Which biaxial strain in the (001) plane yields a density of 6.593 g/cm³ (within 0.009 g/cm³) for KLaSn2O6 (I-42m)? We answer with PBEsol calculations in VASP. Runs are possible at -2.25, -1.5, -0.75 and 0 %, and at no other setting.

The search begins at 0 %, which gives 6.413 g/cm³. We know that stretching a crystal usually lowers its density. With the current value too low, this points to -0.75 %, which yields 6.475 g/cm³. A straight line through the last two runs reaches the target at about -2.18 %. The nearest available setting, -2.25 %, gives 6.594 g/cm³. We accept this result, since it falls within the tolerance around the target 6.593 g/cm³. The search ends after three runs.